### Which of the crystals of two elements has the wanted shear modulus?

The goal here is to find, among 12 crystals of two elements, a crystal with a shear modulus of 20.3 GPa, within 5.0 GPa. Each candidate is calculated separately with PET-OMat-S in UPET.

For each candidate we already have the volume per atom from previous calculations:

| candidate | structure | volume per atom (Å³) |
|---|---|---|
| Al2Pt | antifluorite | 17.629 |
| Cu6Au | R-3m | 12.972 |
| RuP2 | Pnnm | 14.721 |
| GaCo | CsCl type | 11.978 |
| TiN | WC type | 9.863 |
| HfSe2 | I-42d | 35.286 |
| ZrHf3 | P-6m2 | 22.647 |
| NiGe | NiAs type | 14.147 |
| CoGe2 | fluorite | 15.059 |
| CeMg | CsCl type | 27.983 |
| CuSe | zinc blende | 20.714 |
| LaSn3 | Cu3Au type | 27.946 |

The choice of candidate is guided by earlier results for crystals of two elements, in which a larger volume per atom mostly came with a lower shear modulus. We begin with LaSn3. Its shear modulus comes out as 30.4 GPa. That is too high. Moving to a larger volume per atom, we take CeMg, whose volume per atom is 27.983 Å³. Its result is 18.7 GPa. This crystal is the one we were looking for, so the search ends after two runs.